Target: a minimum direct gap of 0.848 eV, within 0.040 eV. Candidates: 15 crystals of space group Pm. Method: LDA in GPAW 26.7.0, one calculation at a time. Structures: relaxed first with r2SCAN+rVV10, a separate method.

Known beforehand: the mean atomic mass of every candidate.

```
candidate,mean atomic mass (u)
Pb4TeSe2S,143.3
Pb4Bi4Te5Se5,149.9
Sn4Te2SeS,105.1
WMoO6,47.0
Pb8Te3Se4S,149.3
Ge3SnTeSe3,87.6
SnSeS,76.6
Mo4TeSe3S4,73.0
Pb4Te2SeS,149.4
Ge4TeSeS2,70.2
Sn4TeSeS2,93.2
GeBiSbTe4,130.5
W4TeSe3S4,102.3
Ge8Te3Se4S,82.0
HfSeS,96.5
```

For crystals of space group Pm, a higher mean atomic mass mostly goes with a smaller minimum direct gap. We use this to pick the next candidate.

Start with WMoO6. Result: 2.364 eV.

Too high. Next comes a crystal with a higher mean atomic mass, Pb4TeSe2S (143.3 u). Result: 0.320 eV.

The last two results define a straight line. It meets the target near a mean atomic mass of 118.4 u. Closest left: GeBiSbTe4, at 130.5 u, giving 0.288 eV.

For GeBiSbTe4 the value went the wrong way. The rule of thumb failed here. The mean atomic mass is not the only factor. The search continues. Since the result is too low, the next candidate has a lower mean atomic mass. This is HfSeS, with 96.5 u. Its result: 0.428 eV.

Since the result is too low, the next candidate has a lower mean atomic mass. This is Ge4TeSeS2, with 70.2 u. Its result: 0.840 eV.

This is the crystal that was sought.